Finding the biaxial strain in the (001) plane that gives Ag2HgI4 (I-4) the right maximum zone-centre phonon frequency without LO shift

The question is which biaxial strain in the (001) plane gives Ag2HgI4 (I-4) a maximum zone-centre phonon frequency without LO shift of 123.9 cm⁻¹, within a tolerance of 0.5 cm⁻¹. Each step is a calculation with PBEsol, carried out in VASP 6.6.1. Runs are available at -1.2, 0, +1.2 and +2.4 % and at no other settings.

At 0 %, the opening run comes out at 130.4 cm⁻¹.

Too high, then. With just one result there is no telling which way to turn, so the search tries +1.2 % next and obtains 127.3 cm⁻¹.

A linear estimate from the last two runs points to roughly +2.5 %, so the next run uses the nearest available setting, +2.4 %, and yields 124.2 cm⁻¹.

This is within the tolerance of the target value, so no further runs are needed.

For reference, all of these runs are collected here in the sequence in which they were made.

| strain (%) | max. phonon at Γ, no LO shift (cm⁻¹) |
|---|---|
| 0 | 130.4 |
| 1.2 | 127.3 |
| 2.4 | 124.2 |